# Searching crystals that contain nitrogen for a chosen density

The search covers 12 crystals that contain nitrogen, looking for one with a density of 3.8 g/cm³, within 0.3 g/cm³. Each candidate is calculated separately with PBE in CP2K. What is known in advance is the mean atomic mass of each candidate, given in the following table.

\begin{tabular}{lrr}
\hline
candidate & structure & mean atomic mass (u) \\
\hline
CaTiN2 & P-6m2 & 29.0 \\
Ti2W2CN & Imm2 & 81.6 \\
Ga4AsP2N & R3m & 53.7 \\
ZrTaN2 & P-6 & 75.0 \\
AlB2N3 & R3 & 15.1 \\
TaNbV2N4 & Pmm2 & 54.0 \\
AlBPN & Pmc2\_1 & 20.7 \\
YAl2InN4 & P2/m & 39.2 \\
RuMoN2 & Cmc2\_1 & 56.3 \\
VW4N5 & P-6m2 & 85.6 \\
TiPbN2 & P-6m2 & 70.8 \\
ScAl2Ga3N6 & P3m1 & 32.7 \\
\hline
\end{tabular}

The search is guided by earlier results for crystals that contain nitrogen, in which a higher mean atomic mass usually came with a higher density. We begin with AlBPN. Its density comes out as 2.9 g/cm³. Since the result is too low, the search turns to CaTiN2, whose mean atomic mass is higher at 29.0 u. Its result is 3.4 g/cm³. A straight-line estimate from the last two runs calls for a mean atomic mass of around 35.6 u. Next comes ScAl2Ga3N6, the nearest remaining candidate at 32.7 u, which gives 4.5 g/cm³. CaTiN2 gave the closest result, 3.4 g/cm³, but it does not settle the question. The runs so far and the rule guiding the search suggest that the crystal in question would have a mean atomic mass from 29.0 u to 32.7 u. No untried candidate falls within those bounds, so the search ends here without a hit.